Calculations with LDA in GPAW 26.7.0 are used to determine the biaxial strain in the (0001) plane at which the maximum zone-centre phonon frequency without LO shift of AlN (wurtzite) comes to 742.04 cm⁻¹, within a tolerance of 1.00 cm⁻¹. In answering it, we can draw only on calculations at -2.4, -1.6, -0.8 and 0 %, the settings at which runs are possible.

The first run, at 0 %, gives 732.49 cm⁻¹. An extreme setting was used for the first run, and the value it produced is too low. This leaves settings on one side only, and the natural next step is -1.6 %. That run gives 746.74 cm⁻¹. If the last two results are joined by a straight line, the target falls at about -1.07 %. The closest setting on offer is -0.8 %, which gives 739.41 cm⁻¹. The search ends without a suitable setting. The results for the neighbouring settings -1.6 % and -0.8 % lie on either side of the target of 742.04 cm⁻¹, but neither falls within the tolerance. The closer of the two is -0.8 %, with 739.41 cm⁻¹, and a straight line between the two results would reach the target at about -1.09 %.